Looking among 12 crystals of space group Fm-3m for a formation energy of -2.30 eV/atom within 0.07 eV/atom. Formation energy is calculated for one candidate at a time, with r2SCAN in GPAW 26.7.0.

Mean nearest-neighbour distance for each candidate, from earlier calculations:

| candidate | mean nearest-neighbour distance (Å) |
|---|---|
| Li3Bi | 2.91 |
| Na3YBr6 | 3.00 |
| K2NiF6 | 2.02 |
| TaNbCo6 | 2.55 |
| Cs2GeCl6 | 2.61 |
| K3ScCl6 | 2.78 |
| K2TaCl6 | 2.64 |
| Cs2PbCl6 | 2.81 |
| NaBiF6 | 2.03 |
| Li8ICl7 | 2.59 |
| Cs3InBr6 | 3.07 |
| Rb2TeBrF6 | 2.39 |

Among crystals of space group Fm-3m, a larger mean nearest-neighbour distance has mostly gone with a higher formation energy in earlier results. The choice follows this.

The first candidate, K2TaCl6, gives -1.86 eV/atom.

This is too high, so a crystal with a smaller mean nearest-neighbour distance is taken next: Rb2TeBrF6, whose mean nearest-neighbour distance is 2.39 Å. It gives -2.19 eV/atom.

To bring the result down, NaBiF6 was tried, having a smaller mean nearest-neighbour distance of 2.03 Å. It gives -2.34 eV/atom.

This crystal meets the target of -2.30 eV/atom within tolerance. Search ends.